# Finding the share of Sb replaced by Bi that gives InSb (zinc blende) a target mean nearest-neighbour distance

Find the share of Sb replaced by Bi for which the mean nearest-neighbour distance of InSb (zinc blende) is 2.883 Å, to within 0.009 Å. The mean nearest-neighbour distance comes from PBEsol calculations in the unnamed code. The available settings are 0, 25, 50, 75 and 100 %. There are no runs at any other setting.

The first calculation, at 75 %, yields 2.867 Å.

Too low, and one run alone gives no direction. At 25 % the result is 2.838 Å.

That step went the wrong way, so next is 100 %, on the other side. It gives 2.910 Å.

So the target of 2.883 Å is bracketed by the neighbours 75 % and 100 %, yet both fall outside the tolerance. That ends the search with no setting found. 75 % is closest, giving 2.867 Å. On a straight line between the two, the target would sit at about 84 %.